# Setting the band gap of MgO (wurtzite) by biaxial strain in the (0001) plane

For MgO (wurtzite), the biaxial strain in the (0001) plane is sought that brings the band gap to 3.83 eV, within 0.01 eV, using r2SCAN calculations in Quantum ESPRESSO. The geometries used here were relaxed with PBE in an earlier step. Calculations are available only at 0, +0.75, +1.5 and +2.25 %.

Starting at 0 %, the value is 4.01 eV. Starting from an end of the range gave a value that was too high. All remaining settings lie on one side, and +0.75 % is next. The result is 3.92 eV.

By a linear estimate the target lies at about +1.50 %. The run at +1.5 %, the nearest setting, gives 3.83 eV. The value falls within the tolerance, and no further runs are needed.

Each run mentioned above appears in the table below, earliest first.

<table>
<tr><th>strain (%)</th><th>band gap (eV)</th></tr>
<tr><td>0</td><td>4.01</td></tr>
<tr><td>0.75</td><td>3.92</td></tr>
<tr><td>1.5</td><td>3.83</td></tr>
</table>